## Screening of crystals that contain silicon by density

Among 14 crystals that contain silicon, the one with a density of 3.64 g/cm³, within 0.20 g/cm³, was sought. The density was calculated for one candidate at a time with r2SCAN in GPAW. For all candidates, the mean atomic mass is known in advance, as listed below.

| candidate | mean atomic mass (u) |
|---|---|
| ZrHf3Si8 (Amm2) | 70.9 |
| Si6GeC5 (P31m) | 25.1 |
| Ga2SiSe (I-42d) | 61.6 |
| SrSi2 (P4_132) | 47.9 |
| Si5Pb (P3m1) | 57.9 |
| V2Si3Ge (C2) | 43.1 |
| TiPt3Si4 (Pm) | 93.2 |
| Si5Ge (Pmma) | 35.5 |
| TaNb3Si3Ge (Pm) | 77.1 |
| WSi2 (P6/mmm) | 80.0 |
| Ti3NbSi4 (Pmmm) | 43.6 |
| SiSe2 (rutile) | 62.0 |
| ZrWSi4 (P2) | 64.6 |
| Si5Ge4PbC2 (Cm) | 55.2 |

Among crystals that contain silicon, a higher mean atomic mass has been found in earlier results to go mostly with a higher density, and the choice of candidates was guided accordingly. The search was begun with V2Si3Ge, for which 5.46 g/cm³ was obtained. A crystal with a lower mean atomic mass was needed after this high value, and Si6GeC5, at 25.1 u, was calculated, giving 3.52 g/cm³. The search was accordingly concluded, this crystal being the one that was looked for.